Among 11 crystals of space group P3m1, we seek one with a band gap of 2.092 eV (within 0.080 eV). Candidates are calculated singly, with LAK in VASP 6.6.1, until one meets this. All structures had first been relaxed with r2SCAN, and the calculations were then done on them.

The table below gives the mean atomic mass of each candidate, which is known in advance.

```
candidate,mean atomic mass (u)
Al5InP6,36.30
Ru2Mo2CN3,56.01
Al5InN6,27.81
Si5Ge,35.51
ZrNb3C2N2,52.75
ZrNbN2,53.04
ZrTiN2,41.78
Zn5CdO6,44.61
SrAl2InAs,66.27
CaZn2O3,36.47
SrGaSiH,46.61
```

Among crystals of space group P3m1, a higher mean atomic mass has mostly gone together with a smaller band gap in earlier results, and this is used to choose among the candidates.

Starting with Ru2Mo2CN3, we obtain a band gap of 0.000 eV. Since the value falls short of the target, the next candidate should have a lower mean atomic mass. This is Al5InN6, at 27.81 u, which yields 2.148 eV. This crystal is therefore the one we were looking for, and no further candidates need checking.